**Targeting a specified lattice parameter c in Zr3HfN4 (I4/mmm) through control of share of N replaced by C**

Calculations with PBE, performed in Quantum ESPRESSO, are used to determine the share of N replaced by C at which the lattice parameter c of Zr3HfN4 (I4/mmm) equals 9.338 Å to within 0.010 Å. Within this study, a crystal can be evaluated at 0, 37.5, 50, 75 and 100 % only.

The initial setting is 50 %. This gives 9.313 Å. The value is too low. Since one run alone does not indicate the direction, a further calculation is performed at 75 %. It yields 9.339 Å. With this result inside the tolerance, the search is complete after two runs.